Calculations with r2SCAN, run in VASP, are used to find the biaxial strain in the (010) plane at which Si3Sn3N8 (Pm) has a band gap of 1.626 eV to within 0.050 eV. Only the following settings can be calculated: -1.2, 0, +1.2 and +2.4 %.

The first run, at +2.4 %, gives 1.531 eV. An extreme setting was tried first and gave too low a value. The remaining options all lie on one side, so 0 % comes next: 1.940 eV. Since the results at 0 % and +2.4 % bracket the target, +1.2 % is tried next and gives 1.759 eV. No available setting gives 1.626 eV within the tolerance. The neighbouring settings +1.2 % and +2.4 % bracket it, and +2.4 % is the closer, with 1.531 eV. On a straight line between them, the target is reached at about +1.9 %.